# Target phonon-limited electron mobility at 300 K of ZnS (zinc blende): scan in biaxial strain in the (001) plane

At which biaxial strain in the (001) plane does ZnS (zinc blende) reach a phonon-limited electron mobility at 300 K of 467.9 cm²/(V s), within 2.0 cm²/(V s)? This is determined by calculations with PBEsol in Quantum ESPRESSO. The mobility also draws on other calculations: HSE06 bands from VASP, and GGA electron–phonon couplings from Quantum ESPRESSO. The data set contains runs at -2, -1, 0, +1 and +2 % and at no other settings.

The search starts at 0 %, which gives 460.4 cm²/(V s). Since the result falls short of the target and one run cannot show the trend, -1 % is tried next. Result: 468.8 cm²/(V s). That lies within the tolerance, so no further runs are made. The interpolated setting for exactly 467.9 cm²/(V s) is about -0.89 %.